Calculations with r2SCAN+rVV10 in VASP 6.6.1 are used to find, among 9 crystals of space group R3m, a crystal with a band gap of 1.15 eV, within 0.06 eV. The candidates are treated one at a time. The calculations were performed on crystal structures that had first been relaxed with PBEsol. For all candidates, the mean atomic mass is known in advance and is given below.

```
candidate  mean atomic mass (u)
Y2Sc2AlN5                 36.47
CdHgTeS                  118.16
InGaZnO4                  44.85
Y2Sc2InN5                 45.26
Y2Sc2GaN5                 40.75
RuPbAs2                  114.53
Li2Mg2PN                  17.91
BiSb6As                  126.81
Ga2AsP                    61.34
```

As earlier results for crystals of space group R3m show, those with a higher mean atomic mass mostly have a smaller band gap, and this relationship informs the order in which candidates are examined.

1. The calculation for Y2Sc2InN5, taken first, gives 0.95 eV.
2. The result is below the target, which points to a crystal with a lower mean atomic mass. For Y2Sc2AlN5, with a mean atomic mass of 36.47 u, the value obtained is 0.49 eV.
3. This departs from the rule of thumb: the result for Y2Sc2AlN5 lies further from the target, so factors other than the mean atomic mass must also play a part. Since the result falls short of the target, the next candidate is chosen with a lower mean atomic mass. This is Li2Mg2PN, with a mean atomic mass of 17.91 u, and its calculation yields 1.16 eV.

With this result, the crystal sought has been found, the target of 1.15 eV having been met after three runs.